For AlB5N6 (Cm), the band gap is to be brought to 4.722 eV, within 0.009 eV, by choice of biaxial strain in the (001) plane. Each run is a calculation with PBE in CP2K. The geometries come from an earlier relaxation with LDA. Runs can be carried out at 0, +0.8, +1.6 and +2.4 % and at no other setting.

First run: 0 %, result 4.630 eV. The first run, made at the end of the available range, gave too low a value. This leaves the settings on one side only. Of these, +1.6 % is next, and it yields 4.796 eV.

Fitting a straight line to the last two runs gives roughly +0.89 %. The closest setting is +0.8 %, where the value is 4.723 eV. The result lies within the tolerance, and the search stops here, after three runs.